## Finding the strain along [11-20] under uniaxial stress that gives YSc5In2N8 (R3m) a target density

For YSc5In2N8 (R3m), the strain along [11-20] under uniaxial stress is changed until the density comes to 5.399 g/cm³, within 0.007 g/cm³. Method: PBE. Program: the unnamed code. Runs are available only at 0, +1.5, +3 and +4.5 %.

The search starts at +1.5 %. The result is 5.498 g/cm³. Current value: too high. It is known that stretching a crystal usually lowers its density. That points to +3 %, which gives 5.450 g/cm³. A linear estimate from the last two runs puts the target at about +4.6 %. The next run is at +4.5 %, the nearest setting. Result: 5.402 g/cm³. This is within the tolerance. The search ends.